# Search over share of Al replaced by In for a target maximum zone-centre vibration frequency in Al2GaAsP2 (Cm)

We looked for the share of Al replaced by In at which Al2GaAsP2 (Cm) has a maximum zone-centre vibration frequency of 424 cm⁻¹, to within 2 cm⁻¹, using PBEsol in the unnamed plane-wave code. The possible settings were 0, 25, 50, 75 and 100 %, and runs were restricted to these.

We started at 75 %, which gave 418 cm⁻¹. Because the value was too low and one run gave no direction, we made a second run at 25 %. It came out at 434 cm⁻¹. Drawing a straight line through the last two results put the target near 56 %. The closest setting we could use was 50 %. It gave 424 cm⁻¹. This was close enough to 424 cm⁻¹, which ended the search after three runs.